Which of 8 films with (001) faces has an electron affinity of 1.580 eV, within 0.070 eV? The electron affinity is calculated with PBE+D3(BJ) in VASP 6.6.1, one candidate at a time.

Previous work has computed the band gap for each candidate. The table collects these values.

```
candidate     crystal structure                     film  band gap (eV)
MgO(001)              rock salt                    8.4 Å            3.6
SrS(001)                      –   9 Å, Sr at the surface            2.5
KI(001)                       –   10 Å, K at the surface            4.0
GeO2(001)                rutile                    4.4 Å            0.5
SrPb2S3(001)                  –   9 Å, Pb at the surface            1.1
Rb2KI3(001)                   –  10 Å, Rb at the surface            4.0
KNa2I3(001)                   –  10 Å, Na at the surface            3.5
Cs2KI3(001)                   –  10 Å, Cs at the surface            3.5
```

Past calculations on films with (001) faces point to a trend. A larger band gap mostly comes with a smaller electron affinity. This guides the choice of candidates.

First up is SrS(001), with a result of 1.987 eV. The result is too high. The next pick is KNa2I3(001), with a larger band gap of 3.5 eV. It returns 2.655 eV. The guide misleads here. The result for KNa2I3(001) moved away from the target, showing that the band gap is not everything. We keep going. The next candidate, KI(001), has a larger band gap of 4.0 eV, since the last result was too high. It gives 1.643 eV. The result falls within the tolerance. This is the crystal the search set out to find.